Goal: a maximum zone-centre phonon frequency without LO shift of 250.5 cm⁻¹ (tolerance 1.0 cm⁻¹) for Sc (hcp), by adjusting the pressure. Method: PBE in CP2K. Only the settings 0, 1.5, 3 and 4.5 GPa are open to me for calculations.

The first run, at 3 GPa, gave 242.3 cm⁻¹. With the value too low and only one run done, I chose 0 GPa as a probe. It gave 224.0 cm⁻¹. From a straight line through the last two runs I expected the target near 4.3 GPa. The run at 4.5 GPa, the nearest setting, gave 250.3 cm⁻¹. With 250.3 cm⁻¹ at 4.5 GPa, the target of 250.5 cm⁻¹ is met after three runs.

The following table gives each run I performed, in the order in which it was done.

```
pressure (GPa)  max. phonon at Γ, no LO shift (cm⁻¹)
3                                              242.3
0                                              224.0
4.5                                            250.3
```